## Search over share of Hf replaced by Ti for a target lattice parameter a in HfS2 (CdI2 type)

At which share of Hf replaced by Ti does the lattice parameter a of HfS2 (CdI2 type) come to 3.5282 Å, within 0.0100 Å? We answer this with calculations using rev-vdW-DF2 in CP2K 2026.2. We restrict the calculations to the settings 0, 25, 50, 75 and 100 %, since the setup admits no others.

We begin with a run at 0 %. It gives 3.6022 Å.
With the first setting at the edge of the range and its value too high, the search has only one direction to go. It proceeds to 25 %, which gives 3.5522 Å.
Not far enough yet. The next run goes on to 50 % and returns 3.5008 Å.
The search ends without a match. Settings 25 % and 50 % sit next to each other and their results enclose 3.5282 Å, yet both miss the tolerance. The nearer one is 25 % at 3.5522 Å. Interpolating linearly between them gives roughly 37 %.